Among 14 point defects in crystals that contain oxygen, which one reaches a change in volume per atom of -1.3 % within 0.3 %? r2SCAN+rVV10 calculations in the unnamed plane-wave code test one candidate at a time.

Earlier calculations give the distance to the site's neighbours of each candidate:

```json
[
  {"candidate": "BiFeO3", "crystal structure": "R3c", "defect": "Te-doped, cell of 40 atoms", "mean distance to neighbours (Å)": 2.138},
  {"candidate": "ZnGa2O4", "crystal structure": "spinel", "defect": "Co-doped, cell of 28 atoms", "mean distance to neighbours (Å)": 1.930},
  {"candidate": "Mg2SiO4", "crystal structure": "spinel", "defect": "Sb-doped, cell of 56 atoms", "mean distance to neighbours (Å)": 2.303},
  {"candidate": "In2Ge2O7", "crystal structure": "Fd-3m", "defect": "Si-doped, cell of 44 atoms", "mean distance to neighbours (Å)": 1.795},
  {"candidate": "YCuO2", "crystal structure": "R-3m", "defect": "Cd-doped, cell of 28 atoms", "mean distance to neighbours (Å)": 2.192},
  {"candidate": "LiNbO3", "crystal structure": "R-3", "defect": "P-doped, cell of 40 atoms", "mean distance to neighbours (Å)": 2.560},
  {"candidate": "LaAsO4", "crystal structure": "I4_1/a", "defect": "Sn-doped, cell of 24 atoms", "mean distance to neighbours (Å)": 1.952},
  {"candidate": "La2MgGeO6", "crystal structure": "R-3", "defect": "Ga-doped, cell of 70 atoms", "mean distance to neighbours (Å)": 1.957},
  {"candidate": "KLi4NbO5", "crystal structure": "P-1", "defect": "Mo-doped, cell of 44 atoms", "mean distance to neighbours (Å)": 1.936},
  {"candidate": "MgAl2O4", "crystal structure": "Cmcm", "defect": "Zn-doped, cell of 70 atoms", "mean distance to neighbours (Å)": 2.019},
  {"candidate": "Li2O", "crystal structure": "Pnma", "defect": "Rb-doped, cell of 48 atoms", "mean distance to neighbours (Å)": 2.483},
  {"candidate": "LuScAl2O6", "crystal structure": "P-3m1", "defect": "F-doped, cell of 30 atoms", "mean distance to neighbours (Å)": 1.883},
  {"candidate": "ZrO2", "crystal structure": "P4_2/nmc", "defect": "Rh-doped, cell of 48 atoms", "mean distance to neighbours (Å)": 1.983},
  {"candidate": "CaMo2PbO8", "crystal structure": "I-4", "defect": "V-doped, cell of 24 atoms", "mean distance to neighbours (Å)": 1.729}
]
```

Among point defects in crystals that contain oxygen, a larger distance to the site's neighbours has mostly gone with a larger change in volume per atom in earlier results, and the search uses this as a guide.

The calculation for Cd-doped YCuO2 comes first and yields 1.0 %. Since the value lies above the target, Zn-doped MgAl2O4 is chosen next for its smaller distance to the site's neighbours of 2.019 Å. It yields 0.7 %. To lower the result, a crystal with a smaller distance to the site's neighbours is taken: F-doped LuScAl2O6 (1.883 Å). Its result is 1.1 %. This goes against the rule of thumb: the value for F-doped LuScAl2O6 lies further from the target. Other factors besides the distance to the site's neighbours play a part. Since the value lies above the target, V-doped CaMo2PbO8 is chosen next for its smaller distance to the site's neighbours of 1.729 Å. It yields -4.7 %. A linear estimate from the last two results points to a distance to the site's neighbours of about 1.819 Å. The closest remaining candidate is Si-doped In2Ge2O7, at 1.795 Å, which gives -1.1 %. Its result meets the target of -1.3 % within the tolerance, and the search among the crystals ends.